Ionisation energy of films that contain arsenic: selection of a candidate

The aim is to find which of 15 films that contain arsenic has an ionisation energy of 5.089 eV, within 0.030 eV. The ionisation energy is calculated for one candidate at a time with LDA in SIESTA. The crystal structures had been relaxed with PBE before these calculations. The table below lists the band gap of each candidate, taken from earlier calculations.

```
candidate          crystal structure    film  band gap (eV)
GaInSbAs(11-20)                  R3m   8.8 Å            0.7
Al3GaSb3As(11-20)                R3m  10.8 Å            0.6
GaIn2Sb2As(11-20)               P3m1   4.5 Å            1.2
ScAsO4(110)                 I4_1/amd   9.7 Å            2.9
Ga5As4P(11-20)                   R3m   4.0 Å            1.6
Li2Zn2AsP(11-20)                 R3m   4.1 Å            1.7
Ga2In3AsP4(11-20)                R3m   4.1 Å            1.8
InAs(11-20)                 wurtzite   8.7 Å            1.0
Al3SbAs2(11-20)                 P3m1   8.3 Å            0.9
GaInBAs3(11-20)                 P3m1   5.9 Å            0.2
AlIn2SbAs2(100)                 Imm2   4.4 Å            1.3
Al3Ga2Sb4As(100)                Imm2   8.7 Å            0.6
Ga5SbAs2P2(11-20)                R3m   6.1 Å            0.3
Y4CdAs4S(11-20)                  R3m   4.5 Å            0.8
Al6SbAs4P(010)                    Cm  12.3 Å            0.9
```

Earlier results for films that contain arsenic show that those with a larger band gap mostly have a higher ionisation energy. This was used to guide the choice. ScAsO4(110) is calculated first. Its ionisation energy is 8.008 eV. The value exceeds the target. Next is Ga5SbAs2P2(11-20), whose band gap is smaller, at 0.3 eV. The result is 5.218 eV. From the last two results, a linear estimate gives roughly 0.2 eV for the band gap. The candidate left that comes nearest is GaInBAs3(11-20) (0.2 eV). It gives 4.945 eV. Based on the results and the rule used to guide the search, the crystal sought should have a band gap between 0.2 eV and 0.3 eV. None of the remaining candidates falls within these limits, so the search was stopped. The nearest value came from Ga5SbAs2P2(11-20) (5.218 eV).